Finding a crystal with a required substitution energy among iron-doped crystals that contain carbon

This section shows how to search a set of 8 iron-doped crystals that contain carbon for a substitution energy of 0.98 eV, within 0.04 eV. The substitution energy of each candidate is calculated in turn with PBEsol in VASP.

Before we begin, it is helpful to see the change in volume per atom of each candidate. The values in the table come from earlier calculations.

```
candidate,crystal structure,defect,change in volume (%)
NbWC,P3m1,"Fe-doped, cell of 27 atoms",-1.1
Re2C,P6_3/mmc,"Fe-doped, cell of 24 atoms",-1.3
Hf2Mo2C3,R3m,"Fe-doped, cell of 28 atoms",-1.3
TiVCN,R3m,"Fe-doped, cell of 28 atoms",-0.6
VSiC2,R3m,"Fe-doped, cell of 28 atoms",-0.7
MoSiC2,P3m1,"Fe-doped, cell of 32 atoms",-1.6
TiCrC2,R-3m,"Fe-doped, cell of 28 atoms",0.0
Ta2WMo2C5,P3m1,"Fe-doped, cell of 40 atoms",-1.0
```

For iron-doped crystals that contain carbon, earlier results suggest a simple rule: where the change in volume per atom is larger, the substitution energy is mostly higher as well. We let this rule guide the search.

A first calculation is made for Fe-doped Re2C. The result is 0.80 eV. Because this is too low, the next run is for Fe-doped NbWC, a crystal with a larger change in volume per atom (-1.1 %). It yields 0.98 eV. Its value matches the target of 0.98 eV within the tolerance, so this crystal is the one we sought.